Among 14 films that contain tantalum, the aim is a density of states near the Fermi level of 0.811 states/eV per atom within 0.020 states/eV per atom. Candidates are calculated one after another with PBE in Quantum ESPRESSO.

From earlier calculations, the mean nearest-neighbour distance of every candidate is already known, as listed below.

| candidate | crystal structure | film | mean nearest-neighbour distance (Å) |
|---|---|---|---|
| TaWO4(010) | Cmmm | 3.6 Å | 1.9834 |
| TaW(110) | CsCl type | 4.6 Å | 2.6730 |
| ZrTaCN(11-20) | P3m1 | 7.9 Å | 2.1434 |
| Ta2NbCN2(010) | Amm2 | 18.5 Å | 2.0804 |
| HfTaO4(11-20) | R-3m | 7.1 Å | 2.0142 |
| Ta2VC3(001) | Immm | 9.3 Å | 2.1151 |
| TaNiSi2(100) | Pmn2_1 | 4.1 Å | 2.3571 |
| TaVP2(010) | Imm2 | 9.9 Å | 2.4141 |
| TaC(11-20) | P6_3/mmc | 5.6 Å | 2.0859 |
| Ta2RuRe(110) | Heusler | 6.8 Å | 2.7009 |
| TaWMo(11-20) | P3m1 | 9.1 Å | 2.6869 |
| Ta2CoMo(110) | Heusler | 8.9 Å | 2.6322 |
| Ta2MoC3(001) | – | 13 Å, Mo at the surface | 2.1648 |
| TiTaRu2(110) | P4/mmm | 4.4 Å | 2.5647 |

Since earlier results for films that contain tantalum show a higher density of states near the Fermi level mostly where the mean nearest-neighbour distance is larger, the candidates are chosen with this in mind.

For Ta2NbCN2(010), the first candidate, the result is 0.368 states/eV per atom. Too low. Moving to a larger mean nearest-neighbour distance, the next choice is TiTaRu2(110) (2.5647 Å), which yields 0.799 states/eV per atom. Since the result falls within the tolerance of the target, this crystal is the answer and the search ends.